This search targets a change in volume per atom of 0.8 % (within 0.2 %) among 14 scandium-doped crystals that contain oxygen. I calculate candidates one by one with MACE-MPA-0 in MACE. Earlier calculations give the distance to the site's neighbours for each candidate, as summarised below.

```json
[
  {"candidate": "CaWO4", "crystal structure": "I4_1/a", "defect": "Sc-doped, cell of 48 atoms", "mean distance to neighbours (Å)": 2.291},
  {"candidate": "CeZr3O8", "crystal structure": "Amm2", "defect": "Sc-doped, cell of 24 atoms", "mean distance to neighbours (Å)": 2.297},
  {"candidate": "ZrHfO4", "crystal structure": "P-4m2", "defect": "Sc-doped, cell of 24 atoms", "mean distance to neighbours (Å)": 2.123},
  {"candidate": "GaIn3O6", "crystal structure": "R3", "defect": "Sc-doped, cell of 40 atoms", "mean distance to neighbours (Å)": 2.158},
  {"candidate": "YAlO3", "crystal structure": "Imma", "defect": "Sc-doped, cell of 40 atoms", "mean distance to neighbours (Å)": 2.183},
  {"candidate": "Ba2LaNbO6", "crystal structure": "C2/m", "defect": "Sc-doped, cell of 40 atoms", "mean distance to neighbours (Å)": 2.190},
  {"candidate": "WO3", "crystal structure": "P6/mmm", "defect": "Sc-doped, cell of 24 atoms", "mean distance to neighbours (Å)": 2.069},
  {"candidate": "ZnO", "crystal structure": "wurtzite", "defect": "Sc-doped, cell of 36 atoms", "mean distance to neighbours (Å)": 2.003},
  {"candidate": "AlFeBi2O6", "crystal structure": "R3", "defect": "Sc-doped, cell of 40 atoms", "mean distance to neighbours (Å)": 2.122},
  {"candidate": "CaCu2O3", "crystal structure": "Pmmn", "defect": "Sc-doped, cell of 48 atoms", "mean distance to neighbours (Å)": 2.170},
  {"candidate": "Al3GaO6", "crystal structure": "R3", "defect": "Sc-doped, cell of 40 atoms", "mean distance to neighbours (Å)": 2.081},
  {"candidate": "KSrNbPO6", "crystal structure": "F-43m", "defect": "Sc-doped, cell of 40 atoms", "mean distance to neighbours (Å)": 2.145},
  {"candidate": "TiMn2SnO6", "crystal structure": "R3", "defect": "Sc-doped, cell of 40 atoms", "mean distance to neighbours (Å)": 2.145},
  {"candidate": "HfTi2WO8", "crystal structure": "Cmm2", "defect": "Sc-doped, cell of 24 atoms", "mean distance to neighbours (Å)": 2.107}
]
```

Among scandium-doped crystals that contain oxygen, a larger distance to the site's neighbours has mostly gone with a smaller change in volume per atom in earlier results, and I rely on this to choose among the candidates. The first candidate is Sc-doped WO3, for which I obtain 3.8 %. With the result above the target, I move to Sc-doped YAlO3, whose distance to the site's neighbours of 2.183 Å is larger. The calculation gives -0.6 %. Since the value is too low, the next candidate should have a smaller distance to the site's neighbours. I take Sc-doped AlFeBi2O6 (2.122 Å), which yields 1.1 %. Following a straight line through the last two results, the target should lie near a distance to the site's neighbours of 2.133 Å. The closest remaining candidate, Sc-doped ZrHfO4 at 2.123 Å, gives 0.8 %. The value agrees with 0.8 % within the tolerance, so this crystal is the answer to the search.